Which strain along [100] under uniaxial stress gives AuSn2Sb2 (C222) a volume per atom of 26.681 Å³? We accept any result within 0.004 Å³. To find out, we run PET-OMat-S calculations in UPET 0.3.1. Keep in mind that only a few settings are available. They are -2.25, -1.5, -0.75 and 0 %.

The first run is at -2.25 %. It gives 26.670 Å³. The current value is too low. Here the physics helps, since stretching a crystal usually gives it more volume. The next setting is therefore -1.5 %. It gives 26.689 Å³. Between -2.25 % and -1.5 % there are no more settings to try. The target of 26.681 Å³ sits between their two results. Both results fall outside the tolerance. We report -1.5 % as the closest, with 26.689 Å³. A straight line through both results meets the target near -1.82 %.